It is asked which of 13 crystals that contain cobalt has a transverse speed of sound of 3.805 km/s, within 0.050 km/s. The transverse speed of sound is calculated with PET-OMat-S in UPET for one candidate at a time. The table below lists the known mean atomic mass of each candidate.

| candidate | mean atomic mass (u) |
|---|---|
| Ti3Co3SiGe2 (P-62m) | 55 |
| CoNiPt2 (Cm) | 127 |
| Ti2CoRuSi8 (P2/m) | 40 |
| AlCo2Pt (Pmmm) | 85 |
| AlFe2Co3 (P-3m1) | 53 |
| Al2CoCu2 (R3m) | 48 |
| CoPtRu2Si8 (P2/m) | 57 |
| ZnCo3N (Pm-3m) | 51 |
| Ca2CoWO6 (Fm-3m) | 42 |
| Fe3CoPd3 (Cm) | 78 |
| MnFeCoPd (P4mm) | 69 |
| FeCoNi (Pmc2_1) | 58 |
| Al2CoNi (Pmm2) | 43 |

For crystals that contain cobalt, a higher mean atomic mass has mostly been found to go with a lower transverse speed of sound in earlier results, and the choice of the next candidate is guided accordingly.

A value of 2.432 km/s results for MnFeCoPd, the first candidate. This result is too low, so a crystal with a lower mean atomic mass is taken next: Ti2CoRuSi8, with a mean atomic mass of 40 u. It gives 3.809 km/s. This crystal meets the target of 3.805 km/s within the tolerance and is thus the one that was sought. The search required two runs.